## Matching a target density among crystals of space group Pm-3m

We look for a density of 3.801 g/cm³, within 0.300 g/cm³, among 12 crystals of space group Pm-3m. Each candidate is calculated in turn with PBE in VASP 6.6.1.

We already have the mean atomic mass for all candidates, as listed here.

| candidate | mean atomic mass (u) |
|---|---|
| Mg2Zr3 | 64.5 |
| Rb3Sb2P3 | 74.1 |
| Ru4B | 83.0 |
| Y4Pb3 | 139.6 |
| GaOs4 | 166.1 |
| Hf3ZnIr | 158.6 |
| MgPd3B3 | 53.7 |
| Tm3BF | 107.3 |
| Cu3AuH | 77.7 |
| Hg2Ge3 | 123.8 |
| Ga2As3 | 72.8 |
| TiB4 | 18.2 |

The choice is guided by a trend seen earlier for crystals of space group Pm-3m. Those with a higher mean atomic mass mostly show a higher density.

1. The first candidate is Ga2As3, with a density of 4.953 g/cm³.
2. Too high, so a lower mean atomic mass is wanted next. Mg2Zr3, with 64.5 u, gives 4.004 g/cm³.

This crystal is the one that was looked for, so the search stops here.